### Searching films that contain copper for a given maximum atomic spin moment

This section searches 8 films that contain copper for a maximum atomic spin moment of 0.25 μB, with a tolerance of 0.04 μB. We compute the maximum atomic spin moment of one candidate after another with PBE in GPAW with local orbitals.

The starting point is the density of states near the Fermi level of each candidate, which earlier calculations supply as follows.

```
candidate        crystal structure                    film  DOS within 0.2 eV of the Fermi level (states/eV per atom)
Fe2CuAuBi2(001)                  –  8 Å, Bi at the surface                                                      1.090
Fe2CuAuSb2(001)                  –  8 Å, Sb at the surface                                                      1.080
Co3Cu(111)              Cu3Au type                   4.1 Å                                                      0.949
MgTiCu2(110)                P4/mmm                   8.8 Å                                                      0.855
CoCu3(110)                   Fm-3m                   6.1 Å                                                      0.993
CoCu(100)                     C2/m                  12.3 Å                                                      0.878
Fe2CuAuP2(001)                   –   8 Å, P at the surface                                                      1.136
CoCu2(001)                  I4/mmm                  16.9 Å                                                      0.871
```

Earlier results for films that contain copper show that those with a higher density of states near the Fermi level mostly have a larger maximum atomic spin moment. This guides the choice of candidates.

We begin with Fe2CuAuP2(001), which gives 2.97 μB. Too high a value calls for a lower density of states near the Fermi level. With 0.855 states/eV per atom, MgTiCu2(110) fits, and its calculation yields 0.27 μB. With this crystal the search reaches its goal. It takes two runs in all.